Here is how I searched 13 crystals of space group Fdd2 for a longitudinal speed of sound of 5.211 km/s, within 0.200 km/s. The runs used PET-OMat-S in UPET, one candidate at a time. Here are the candidates with their known mean atomic masses:

| candidate | mean atomic mass (u) |
|---|---|
| Au2O3 | 88.39 |
| TaNbN2 | 75.47 |
| Al2O3 | 20.39 |
| In2O3 | 55.53 |
| TiAlAs | 49.92 |
| MoSiGe | 65.55 |
| ZrHfN2 | 74.43 |
| Sr3As2 | 82.54 |
| Eu2AlPd2 | 108.75 |
| WSiGe | 94.85 |
| Nb3AsP2 | 69.26 |
| Ca2AlPd2 | 64.00 |
| NbVN2 | 42.97 |

The choice follows a trend seen for crystals of space group Fdd2: where the mean atomic mass is higher, the longitudinal speed of sound is mostly lower.

First up was TaNbN2. The result was 7.423 km/s. Too high. Next was WSiGe, with a higher mean atomic mass of 94.85 u. The result was 5.153 km/s. This one fits, so I stopped here.